## Search over the strain along [100] under uniaxial stress for a desired band gap of Ga2AsP (Cmm2)

Which strain along [100] under uniaxial stress gives Ga2AsP (Cmm2) a band gap of 0.976 eV, within 0.007 eV? To find out, we ran LDA calculations in GPAW at several settings. Before these calculations, all structures were relaxed with PBEsol. Only the settings -3, -2, -1 and 0 % were available for the runs.

The first run, at 0 %, gives 0.999 eV.
With the first run at the extreme setting and its value too high, there is no room to move outward. The search proceeds with -2 % and obtains 0.940 eV.
From a straight line through the latest two values, the target falls at roughly -0.8 %. Running the nearest setting, -1 %, gives 0.976 eV.
The result is close enough to the target of 0.976 eV, and the search stops after three runs.